Which of the crystals that contain copper reaches the wanted minimum direct gap

This section follows a search through 12 crystals that contain copper for a minimum direct gap of 1.82 eV, with a tolerance of 0.08 eV, where each candidate was calculated in turn with HSE06 in the unnamed plane-wave code. For each candidate, the mean nearest-neighbour distance is already known from previous calculations and is shown below.

| candidate | structure | mean nearest-neighbour distance (Å) |
|---|---|---|
| ZnCu2SnSe2S2 | Fmm2 | 2.374 |
| Cu2HgGeTe4 | I-42m | 2.624 |
| AlGaCu2Se4 | I-4 | 2.417 |
| CaCu2Se2 | P-3m1 | 2.593 |
| Zn2InCuS4 | I-42m | 2.358 |
| Ga3CuAs2Se2 | P-4m2 | 2.442 |
| Cu2HgGeS4 | I-42m | 2.303 |
| GaCuO2 | R-3m | 1.888 |
| ZnCu2GeSe4 | I-42m | 2.413 |
| CuBiS2 | I-42d | 2.448 |
| CdCuAgSiTe4 | I-4 | 2.616 |
| ScAlCu2SeS3 | P1 | 2.320 |

The choice of candidates was guided by a trend seen earlier for crystals that contain copper: where the mean nearest-neighbour distance is larger, the minimum direct gap is mostly smaller.

1. GaCuO2 is taken first, and its minimum direct gap comes to 3.80 eV.
2. The value is too high, which points to a crystal with a larger mean nearest-neighbour distance, and ScAlCu2SeS3, whose mean nearest-neighbour distance is 2.320 Å, yields 2.81 eV.
3. Since the result lies above the target, the next candidate has a larger mean nearest-neighbour distance. It is CuBiS2, at 2.448 Å, and it gives 1.51 eV.
4. From a straight line through the last two results, the target should lie at a mean nearest-neighbour distance of about 2.417 Å. Among the remaining crystals, AlGaCu2Se4, at 2.417 Å, is closest and gives 1.78 eV.

This crystal meets the target within the tolerance and ends the search.